The aim is to find the biaxial strain in the (001) plane that brings the mean nearest-neighbour distance of TiV3O8 (Cm) to 1.7958 Å, to within 0.0020 Å. Calculations use PBEsol in VASP. Any run has to use one of -3.6, -2.4, -1.2 and 0 %.

The first run, at 0 %, gives 1.8172 Å. So far the result is too high. Given that stretching a crystal usually moves its atoms apart, −1.2 % is the natural next step, and it gives 1.8080 Å.

Drawing a straight line through the last two points puts the target near −2.8 %. We run the closest available setting, −2.4 %, and get 1.7994 Å. That moved toward the target without reaching it. Further on, −3.6 % gives 1.7912 Å. Among the available settings, none meets 1.7958 Å within the tolerance. The two neighbours −3.6 % and −2.4 % enclose it, with −2.4 % closest at 1.7994 Å. Linear interpolation between their results gives about −2.9 %.